## Tuning the basal-plane Drude plasma energy of TiB2 (P6/mmm) by biaxial strain in the (0001) plane

At which biaxial strain in the (0001) plane does TiB2 (P6/mmm) have a basal-plane Drude plasma energy of 3.97 eV, to within 0.01 eV? We address this with RPBE calculations in VASP. The set of possible settings was limited to -4.5, -3, -1.5 and 0 %.

Run one is at -3 %, with a result of 3.87 eV.

The result is below the target. With only one point, the direction is unknown. A run at -1.5 % gives 3.81 eV.

By a linear estimate, the target lies at roughly -5.5 %. The run is made at -4.5 %, the nearest available setting. It returns 3.97 eV.

The tolerance is met, and the search stops after three runs.